Calculations with HSE06@PBE in GPAW are used to search 11 sheets that contain tin. The target is an ionisation energy of 6.84 eV, with a tolerance of 0.06 eV. One candidate is calculated at a time. Before these calculations, all structures were relaxed with r2SCAN+rVV10.

Each candidate's band gap is available from earlier calculations. These values appear in the table that follows.

| candidate | form | band gap (eV) |
|---|---|---|
| GeSnBi4Te8 | 2 layers | 1.0 |
| NbSn2BiO6 | single layer | 3.9 |
| GeSnSeS | 2 layers | 1.3 |
| GeSnS3 | 2 layers | 2.4 |
| GeSnSb4Te8 | 2 layers | 0.7 |
| MgSnP2S6 | 2 layers | 2.4 |
| SnPHO3 | single layer | 5.1 |
| SnBiSbTe4 | 2 layers | 0.7 |
| Sn2TeSe | 2 layers | 1.2 |
| SnSe | 3 layers | 1.2 |
| SnPS3 | 2 layers | 2.2 |

The choice is guided by a trend. For sheets that contain tin, those with a larger band gap mostly show a higher ionisation energy.

1. First, GeSnS3 is calculated. Its ionisation energy is 5.91 eV.
2. The value is too low. A larger band gap is called for, so NbSn2BiO6 comes next (3.9 eV). The result is 6.05 eV.
3. The result lies below the target. We therefore turn to a crystal with a larger band gap: SnPHO3, at 5.1 eV. Its value is 6.84 eV.

This crystal meets the requirement, and the search ends.